## Density of Cd4Hg2SeS5 (P3m1) as a function of biaxial strain in the (11-20) plane

Calculations with r2SCAN in the unnamed plane-wave code were used to determine the biaxial strain in the (11-20) plane at which the density of Cd4Hg2SeS5 (P3m1) reaches 5.504 g/cm³, within 0.010 g/cm³. No settings other than 0, +1.5, +3 and +4.5 % were considered in the calculations.

A first run is made at 0 %. It gives 5.768 g/cm³. The next run used +1.5 %, which gave 5.685 g/cm³. This setting was chosen on the side indicated by physics, since stretching a crystal usually lowers its density and the preceding value was too high.

A linear estimate through the last two results gives about +4.8 %. The closest available setting, +4.5 %, is used next and yields 5.511 g/cm³. The deviation from the target is within the tolerance. The search was therefore closed.